We had 11 crystals of space group P-3m1 and wanted one with a Young's modulus of 171.5 GPa, give or take 20.0 GPa. Each candidate took its own PET-OMAD-S calculation in UPET 0.3.1, one after the other.

From earlier calculations we already had the mean nearest-neighbour distance of each candidate, listed below.

| candidate | mean nearest-neighbour distance (Å) |
|---|---|
| CsRb2I3 | 3.787 |
| Y3Cu2Au | 2.950 |
| Al3CoIr2 | 2.514 |
| Ti2VC2N | 2.092 |
| IrRu | 2.633 |
| KAu3Se2 | 2.640 |
| MgZn2N2 | 2.081 |
| LaAl2N3 | 2.161 |
| HfTiVN3 | 2.116 |
| Cs2ScCuCl6 | 2.707 |
| InCu2Au | 2.671 |

Among crystals of space group P-3m1, earlier results showed a larger mean nearest-neighbour distance mostly going with a lower Young's modulus, and that guided which candidate we picked. The first candidate was Y3Cu2Au, and its Young's modulus came out as 86.4 GPa. To bring the value up, the next pick had a smaller mean nearest-neighbour distance. It was Cs2ScCuCl6, whose mean nearest-neighbour distance was 2.707 Å, and the result was 19.1 GPa. For Cs2ScCuCl6 the value went the wrong way, which showed that mean nearest-neighbour distance did not tell the whole story. The search continued. Since the result was below the target, we moved to a smaller mean nearest-neighbour distance and took LaAl2N3 (2.161 Å), which gave 163.9 GPa. So this crystal was the one, and the search ended.